## Adjusting the mean nearest-neighbour distance of Hf2TaSe6 (single layer) by varying the biaxial strain in its plane

Which biaxial strain in its plane brings the mean nearest-neighbour distance of Hf2TaSe6 (single layer) to 2.6641 Å, within 0.0010 Å, was established by successive PBE calculations with GPAW. Calculations are available only at 0, +0.8, +1.6 and +3.2 %, so the search is confined to these settings.

A first run at 0 % produces 2.6442 Å. Because stretching a crystal usually moves its atoms apart, a result that is too low points to the side of the range where +0.8 % lies, and the run at that setting gave 2.6492 Å.

From the last two runs, a linear estimate puts the target at roughly +3.18 %. The closest setting that can be used is +3.2 %, where the value is 2.6643 Å. This lies within the tolerance, and the search ended there.